## Search among crystals of space group P3m1 for a specified elastic constant C33

The aim is to identify, among 12 crystals of space group P3m1, one whose elastic constant C33 equals 189.77 GPa within 9.00 GPa. Each candidate is calculated separately in the unnamed plane-wave code using PBEsol.

For each candidate, the volume per atom is available from earlier work and appears in the table below.

| candidate | volume per atom (Å³) |
|---|---|
| Pb2SeS | 33.208 |
| Zr2TaSiC4 | 14.039 |
| Cd4TeSe3 | 29.582 |
| TiTaCN | 10.196 |
| Ge11Sn | 23.760 |
| Hg3TeSeS | 29.422 |
| Ge2Sn | 26.710 |
| Mg3Te2Se | 30.826 |
| Zn4TeSe3 | 23.718 |
| Zn2TeSe | 25.110 |
| Hg4TeSe3 | 30.248 |
| Ga3InAs2N2 | 17.594 |

Previous results for crystals of space group P3m1 suggest that the elastic constant C33 is mostly lower when the volume per atom is larger, and the candidates are chosen accordingly. The search begins with Zn4TeSe3, for which the calculated elastic constant C33 is 116.76 GPa. With the value too low, Ga3InAs2N2 is chosen next for its smaller volume per atom of 17.594 Å³. The calculation returns 190.32 GPa. This is close enough to the target of 189.77 GPa, and the search concludes with this crystal after two runs.